**Worked problem: a target band gap among crystals of two elements**

Question: which of the 13 crystals of two elements reaches a band gap of 2.023 eV, within 0.100 eV? It is answered by calculating one candidate at a time with TASK in VASP 6.6.1. All structures come from an earlier relaxation with r2SCAN, a different method.

Known in advance is the mean atomic mass of every candidate:

\begin{tabular}{lrr}
\hline
candidate & structure & mean atomic mass (u) \\
\hline
ZnO & R3m & 40.7 \\
BaO & rock salt & 76.7 \\
VPt8 & I4/mmm & 179.1 \\
Os3Ge & P6\_3/mmc & 160.8 \\
InN & wurtzite & 64.4 \\
GaP & P4\_2/mnm & 50.3 \\
GaP & zinc blende & 50.3 \\
Ga2O3 & R-3c & 37.5 \\
GaN & rock salt & 41.9 \\
SiGe & P-6m2 & 50.4 \\
InBi & wurtzite & 161.9 \\
ZnO2 & Pa-3 & 32.5 \\
Mo3Ge & P6\_3/mmc & 90.1 \\
\hline
\end{tabular}

Among crystals of two elements, a higher mean atomic mass has mostly gone with a smaller band gap in earlier results, so the search uses this as a guide.

The first candidate is SiGe, with a band gap of 0.859 eV. To bring the value up, ZnO2 is taken next, since its mean atomic mass is lower (32.5 u). The result is 3.479 eV. Next comes GaN, whose mean atomic mass of 41.9 u is nearest to 42.4 u, where a straight line through the last two results reaches the target. It gives 1.845 eV. A straight line through the last two results puts the target at a mean atomic mass of about 40.9 u. Of the crystals left, ZnO comes nearest (40.7 u) and gives 2.064 eV. Match found. The search is complete after four runs.